The question here is which biaxial strain in the (100) plane sets the volume per atom of TiTa (P4/nmm) to 17.62 Å³, within 0.02 Å³, and we answer it with SevenNet-l3i5 calculations in SevenNet. Only the settings -3, -1.5, 0, +1.5 and +3 % are open to calculation.

We start at -3 % and obtain 17.57 Å³. So far the result is too low, and stretching a crystal usually gives it more volume. The search therefore continues with -1.5 % and obtains 17.62 Å³. With this value inside the tolerance, no further run is needed.